This section searches for the strain along a shortest lattice vector under uniaxial stress that gives GeBi2Te4 (single layer) a band gap of 0.399 eV, within 0.007 eV, using SCAN in VASP. The geometries used here come from an earlier relaxation with r2SCAN. The available settings are -1, 0, +1 and +2 %. Calculations at any other setting cannot be requested.

A first run at 0 % yields 0.454 eV.

The result lies above the target. A second run at -1 % is needed to find the direction, and it gives 0.473 eV.

A linear estimate based on the last two runs points to about +2.9 %. At +2 %, the closest setting available, we obtain 0.332 eV.

Drawing a straight line through the last two results, we expect the target near +0.6 %. We run the closest available setting, +1 %, and get 0.399 eV.

Since this is close enough to 0.399 eV, within the tolerance, no further runs are needed. The search took four runs in total.